The target is a density of states near the Fermi level of 0.233 states/eV per atom, within 0.020 states/eV per atom. There are 10 crystals of space group Cmmm to choose from. Each is calculated in turn with HSE06 in the unnamed plane-wave code.

We start from known values of the volume per atom. Earlier calculations give them for all candidates, as listed below.

| candidate | volume per atom (Å³) |
|---|---|
| Nb2CuRu | 15.25 |
| NbW | 16.60 |
| TaWMo4 | 15.84 |
| Al4Ni3Ag | 12.83 |
| V4C3O | 8.83 |
| Al7Ru | 15.05 |
| AlWO4 | 9.84 |
| Hf4C3O | 12.30 |
| TiW | 15.96 |
| ZrHf3C4 | 12.60 |

Earlier results for crystals of space group Cmmm show a trend. Those with a larger volume per atom mostly have a higher density of states near the Fermi level. We use this to guide the choice.

1. The search begins with NbW. Its density of states near the Fermi level is 0.617 states/eV per atom.
2. The value exceeds the target. Al4Ni3Ag, whose volume per atom is smaller at 12.83 Å³, is calculated next. It gives 0.243 states/eV per atom.

This matches the target of 0.233 states/eV per atom. The search stops with this crystal.